Finding the right minimum optical phonon frequency among crystals of three elements

To find which of 13 crystals of three elements reached a minimum optical phonon frequency of 48.4 cm⁻¹, within 2.0 cm⁻¹, candidates were calculated singly with PET-OMat-S+D3(BJ) in UPET 0.3.1. For each candidate, the bulk modulus was known from previous calculations. These values are collected in the following table.

```
candidate	bulk modulus (GPa)
Hf3SeS5 (R3)	37.8
Mg3HgSe4 (Pm)	49.1
SiGeO4 (Cmmm)	249.4
InAgCl4 (C2/m)	18.2
Al3Ga5Te8 (P3m1)	20.3
ZrSn3Se8 (P-3m1)	35.9
Sb4Te3S3 (Cm)	29.2
ZnHg2S3 (I-4m2)	61.3
Zn5Te3Se2 (I-4m2)	52.9
Ga5InP6 (Cm)	77.9
Sb4Te5Se (R-3m)	35.6
Mg3TeSe2 (I-4m2)	44.7
Zn3CdO4 (Pmm2)	123.7
```

This rule held for crystals of three elements in earlier results: those with a higher bulk modulus mostly had a higher minimum optical phonon frequency. It shaped the order of the search. The search began with Sb4Te3S3, which gave 39.7 cm⁻¹. The result fell short, so a crystal with a higher bulk modulus came next. Mg3TeSe2, at 44.7 GPa, gave 49.4 cm⁻¹. This was the crystal in question, since its value lay within the tolerance of the target.